### Target Fermi velocity of ScTiN2 (P4/mmm): determination of the pressure

At which pressure does the Fermi velocity of ScTiN2 (P4/mmm) reach 7.062 ×10⁵ m/s, within 0.020 ×10⁵ m/s? Calculations with PBEsol in Quantum ESPRESSO 7.5 answer this. Settings other than 0, 5, 10 and 15 GPa are not available.

The first run, at 0 GPa, gives 6.669 ×10⁵ m/s. The first run sat at one end of the settings and fell short of the target. Only one side is left to search, so 5 GPa comes next, with 6.807 ×10⁵ m/s. By a straight line through the last two results, the target lies at about 14.2 GPa. Run at the nearest setting, 15 GPa: 7.055 ×10⁵ m/s. This meets the target within the tolerance, and no further runs are needed.